Target: a minimum direct gap of 2.54 eV for AlAs (zinc blende), give or take 0.01 eV. The setting to find is the biaxial strain in the (111) plane. Calculations are done with r2SCAN+D3(BJ) in GPAW 26.7.0. All structures were first relaxed with r2SCAN. The calculations here then started from them. The available settings are -1, -0.5, 0, +0.5 and +1 %. There are no runs at any other setting.

First run, at 0 %: 2.65 eV.

That is too high, and one run does not tell us which way to go. So a second run at +1 %: it gives 2.43 eV.

On a straight line through the last two results, the target sits at about +0.50 %. At +0.5 %, the nearest setting, we get 2.54 eV.

This lies within the tolerance of the target, and the search is done.